At which biaxial strain in the (0001) plane does the mean nearest-neighbour distance of Mo4Te7Se (P3m1) come to 2.6940 Å, within 0.0006 Å? This is determined here with LDA calculations carried out in SIESTA. It should be kept in mind that the runs are restricted to the settings 0, +0.5, +1 and +1.5 %.

At +0.5 %, the first run gives a value of 2.6921 Å. So far the value is too low. Since stretching a crystal usually moves its atoms apart, the next setting should lie on the side that corrects this, and +1 % was chosen. It gave 2.6953 Å. Since the target of 2.6940 Å falls between the results for +0.5 % and +1 %, and these are neighbouring settings, no setting in between is available to try. Neither result is within the tolerance, so the search stops here. The better of the two is +1 %, with 2.6953 Å, and interpolating linearly gives about +0.80 % as the point where the target would be met.